Screening crystals that contain silicon by minimum direct gap

Among 10 crystals that contain silicon, one with a minimum direct gap of 1.40 eV is sought, within 0.20 eV. The candidates are calculated one by one with r2SCAN in VASP 6.6.1. The input structures had been relaxed with LDA. The mean atomic masses of all candidates are known in advance. They are shown below.

\begin{tabular}{lrr}
\hline
candidate & structure & mean atomic mass (u) \\
\hline
Si5Ge & C2/m & 36 \\
SiSe2O6 & P2\_1/c & 31 \\
SiGe5N8 & I-4 & 36 \\
Si2GeO6 & C2 & 25 \\
SiC & zinc blende & 20 \\
Zn4Si3GeP8 & P-4 & 42 \\
Si2SnO6 & C222 & 30 \\
SiO2 & P4\_12\_12 & 20 \\
Zn4Si3GeSb8 & P-4 & 87 \\
Si2CO6 & C2 & 18 \\
\hline
\end{tabular}

The choice of candidate relies on earlier results for crystals that contain silicon. In those results, the minimum direct gap is mostly smaller where the mean atomic mass is higher. Candidate one is SiSe2O6. Its calculated minimum direct gap is 4.80 eV. This lies above the target. Next is Zn4Si3GeP8, whose mean atomic mass is higher, at 42 u. Its result is 1.52 eV. This crystal is the one that was searched for.